**Screening crystals of space group R3m by effective hole mass**

We search 11 crystals of space group R3m for an effective hole mass of 0.55 mₑ, with a tolerance of 0.05 mₑ. Candidates are calculated one by one using LDA in GPAW 26.7.0. All structures had been relaxed beforehand with PBEsol.

The table below lists the band gap of each candidate from earlier calculations.

| candidate | band gap (eV) |
|---|---|
| GaBP2 | 0.3 |
| ZrSiGe4N8 | 1.9 |
| AgCNO | 1.6 |
| Tl3AsS3 | 0.7 |
| MgZn4Se5 | 1.2 |
| HfSiGe4N8 | 1.9 |
| Rb2IBrO6 | 3.0 |
| CsKPt4Se6 | 0.9 |
| GaAlP2 | 1.5 |
| VInC2 | 0.6 |
| NaCNO | 4.2 |

The search is guided by earlier results for crystals of space group R3m: where the band gap is larger, the effective hole mass is mostly larger too. The first candidate is CsKPt4Se6. Its effective hole mass comes out as 0.99 mₑ. This is too high, so the next candidate has a smaller band gap: GaBP2, with 0.3 eV. It gives 0.26 mₑ. A straight line through the last two results puts the target at a band gap of about 0.5 eV. Of those left, VInC2 comes nearest (0.6 eV), and it gives 0.74 mₑ. The earlier results narrow the wanted band gap to the range from 0.3 eV to 0.6 eV. None of the candidates not yet computed lies inside it, so the search stops here. The result closest to 0.55 mₑ was that of VInC2, 0.74 mₑ.